Finding a crystal with a set band gap among crystals that contain aluminium

Which of 10 crystals that contain aluminium had a band gap of 1.3 eV, within 0.1 eV? We calculated one candidate after another with PBE in CP2K 2026.2. All structures had first been relaxed with PBEsol.

For guidance, the mean atomic mass was already available for every candidate, as listed.

```
candidate	mean atomic mass (u)
AlGa2BN4 (P3m1)	29.16
YScAl2As4 (R-3m)	60.94
Sc2Ta2Al3 (P6/mmm)	76.11
Al2Pt (antifluorite)	83.01
LaAlO3 (Imma)	42.78
Zr3Ta2Al (R32)	110.43
AlBiO3 (R-3c)	56.79
Al2AsP (P-4m2)	39.96
Al2GaSb3 (P3m1)	81.49
YAl3O6 (R3)	26.58
```

For crystals that contain aluminium, a higher mean atomic mass had mostly come with a smaller band gap in earlier results, so the search followed that trend.

1. The first candidate was YScAl2As4, with a band gap of 0.0 eV.
2. Since the result was too low, we chose Al2AsP, with a lower mean atomic mass of 39.96 u. It gave 1.3 eV.

This crystal was the one sought, which ended the search.